Single layers that contain tellurium screened by minimum direct gap

We look for a minimum direct gap of 0.762 eV, within 0.040 eV, among 15 single layers that contain tellurium. The minimum direct gap is calculated with rev-vdW-DF2 in VASP 6.6.1, one candidate at a time.

First, the mean nearest-neighbour distance of every candidate. Earlier calculations give these values:

| candidate | mean nearest-neighbour distance (Å) |
|---|---|
| Mo4Te2SeS5 | 2.47 |
| In4Te2SeS | 2.72 |
| TiTe2 | 2.79 |
| WMoTe2S2 | 2.51 |
| Sn4Te2SeS | 2.78 |
| Sb4Te2Se3S | 2.87 |
| Sc4Te5Se | 2.80 |
| ZnBi2Te4 | 2.99 |
| GeSnTe2 | 2.83 |
| SnPbTeSe | 2.88 |
| BiSb3Te3S3 | 2.84 |
| MoTeS | 2.53 |
| Sc2TeSe2 | 2.74 |
| Ga3In3Te2Se4 | 2.59 |
| InSbTe2Se | 2.94 |

Among single layers that contain tellurium, a larger mean nearest-neighbour distance mostly goes with a smaller minimum direct gap, according to earlier results. That helps us pick the next candidate.

The first candidate is TiTe2. Its minimum direct gap comes out as 0.469 eV. That is too low. So next we pick a crystal with a smaller mean nearest-neighbour distance: Ga3In3Te2Se4, at 2.59 Å. It gives 1.160 eV. The linear estimate from the last two results is a mean nearest-neighbour distance of about 2.71 Å. In4Te2SeS, at 2.72 Å, is the nearest one left. Its result is 0.902 eV. Too high. The next candidate should have a larger mean nearest-neighbour distance. We choose Sn4Te2SeS, whose mean nearest-neighbour distance is 2.78 Å, and get 0.769 eV. This is the crystal we were looking for.